# Search over biaxial strain in the (100) plane for a set volume per atom of Zn2Be (Amm2)

Search for the biaxial strain in the (100) plane that brings the volume per atom of Zn2Be (Amm2) to 12.51 Å³, within 0.01 Å³, using MACE-MPA-0 calculations in MACE 0.3.16. The available settings are -1, -0.5, 0, +0.5 and +1 %. No runs are possible between or beyond them.

Starting at 0 % gives 12.37 Å³. +0.5 % next, because the value is too low and stretching a crystal usually gives it more volume. Result: 12.44 Å³. From a linear estimate the target lies at about +1.00 %. The run at +1 %, as near as is available, gives 12.52 Å³. Inside the tolerance, so search finished. Total: three runs.